For CuIr2 (I4/mcm), we search for the biaxial strain in the (001) plane that gives a density of states near the Fermi level of 1.30 states/eV per atom, within 0.02 states/eV per atom. Each run uses PBE in SIESTA 5.4.2. We take the structures from an earlier relaxation with PBEsol. Only -2, -1, 0, +1 and +2 % are available as settings for the runs.

We start at 0 % and get 1.38 states/eV per atom. Since the value is too high and one point gives no direction, we add a run at −2 %, which yields 1.53 states/eV per atom. A straight line through the last two runs reaches the target at about +1.1 %. The nearest available setting is +1 %, which gives 1.29 states/eV per atom. This meets the target of 1.30 states/eV per atom within the tolerance, which ends the search after three runs.